The thickness of a film with (110) faces at which InP (zinc blende) reaches a target minimum direct gap

We look for the thickness of a film with (110) faces at which the minimum direct gap of InP (zinc blende) reaches 1.567 eV within 0.050 eV, and answer this with HSE06@PBE calculations in GPAW 26.7.0. For the structures, we rely on a prior relaxation with PBE. Only the settings 4.2, 8.4, 12.6 and 16.8 Å are open to calculation.

The search begins at 4.2 Å, where the result is 2.476 eV.

A first result above the target at the outermost setting leaves only one direction open. The search therefore turns to 12.6 Å and finds 1.585 eV.

The result meets the target within the tolerance, and the search stops after two runs.